# Target mean nearest-neighbour distance for Sr2ZrHfO6 (Fm-3m): search over pressure

For Sr2ZrHfO6 (Fm-3m), the pressure giving a mean nearest-neighbour distance of 2.1714 Å within 0.0030 Å is located by calculations with PET-OMAD-S+D3(BJ) in UPET 0.3.1. Calculations are available only at the following settings: 0, 5, 10 and 15 GPa.

Starting at 0 GPa, the calculation returns 2.2093 Å. It is known that pressure usually brings the atoms closer together. As the value was too high, the search moved to 5 GPa, and the result was 2.1890 Å.

Linear estimation from the last two runs places the target near 9.3 GPa. The closest available setting, 10 GPa, gives 2.1711 Å. This lies within the tolerance of the target value, and the search ends here.